Which of 10 crystals that contain platinum has a mean nearest-neighbour distance of 1.90 Å, within 0.01 Å? The mean nearest-neighbour distance is calculated with LDA in VASP for one candidate at a time. Each candidate's mean atomic mass is known beforehand and appears in the table below.

| candidate | structure | mean atomic mass (u) |
|---|---|---|
| ScPt3 | Cu3Au type | 158 |
| LiPt2Ge | Heusler | 117 |
| AlCuPt2 | I4/mmm | 120 |
| In2Pt | antifluorite | 142 |
| Ti2Pt2SiGe | P-4m2 | 98 |
| TaMnAlPt | F-43m | 114 |
| CdPt2Se3 | P-3m1 | 123 |
| PtSi2 | Pnnm | 84 |
| Ti2NiPtGe2 | P-4m2 | 82 |
| Co3PdPt2O6 | C2/m | 64 |

For crystals that contain platinum, earlier results indicate that the mean nearest-neighbour distance is mostly larger where the mean atomic mass is higher. The search uses this as a guide. To begin with, ScPt3 is calculated and yields 2.78 Å. Next, because the value is too high, comes Co3PdPt2O6, whose mean atomic mass of 64 u is lower. Its result is 1.90 Å. The crystal thus meets the target within the tolerance, and the search ended.